Which of 16 crystals that contain indium has a band gap of 0.615 eV, within 0.090 eV? The band gap is calculated with r2SCAN in GPAW, one candidate at a time. All calculations start from structures that had been relaxed with PBEsol. For all candidates, the mean atomic mass is known in advance:

```
candidate        structure  mean atomic mass (u)
Al2In2Sb3As           Cmm2                  90.5
ScGaIn2O6               R3                  44.0
InBi             CsCl type                 161.9
InAg2Ge            Heusler                 100.8
InAgAu        half-Heusler                 139.9
GaInAu2S4           P222_1                  88.3
Ga2InP3               P3m1                  57.9
AlGaIn2B2As6            Cm                  66.5
CuInS2                 R3m                  60.6
InBi                  R-3m                 161.9
GaIn2SbAsP              Pm                  87.8
AlGaInAs3               Cm                  72.7
AlGa2InSb4              Pm                  96.0
AlInSe3                R3c                  75.7
YInN2                 R-3m                  57.9
GaIn3Se4             I-42m                  91.3
```

For crystals that contain indium, earlier results link mean atomic mass and band gap: where the mean atomic mass is higher, the band gap is mostly smaller. This trend guides the choice.

The first candidate is YInN2, with a band gap of 2.210 eV. Too high, so we move to a higher mean atomic mass. For InAgAu, with 139.9 u, the result is 0.000 eV. This is too low, so the next candidate has a lower mean atomic mass: AlGa2InSb4, at 96.0 u. It gives 0.690 eV. This crystal is the one sought, and the search ends.